**Finding the pressure that gives YGaN2 (P-4m2) the wanted minimum direct gap**

At which pressure does the minimum direct gap of YGaN2 (P-4m2) reach 2.20 eV, within 0.01 eV? We answered this with calculations using r2SCAN in VASP 6.6.1. The available runs are restricted to 0, 2.5, 5 and 7.5 GPa, and intermediate settings were not computed.

At 0 GPa, the starting point, the result is 2.12 eV.

With the first run at an extreme setting giving too low a value, there was only one way to go, and 2.5 GPa was run next, giving 2.20 eV.

This lies within the tolerance around the target of 2.20 eV, so the search ends after two runs.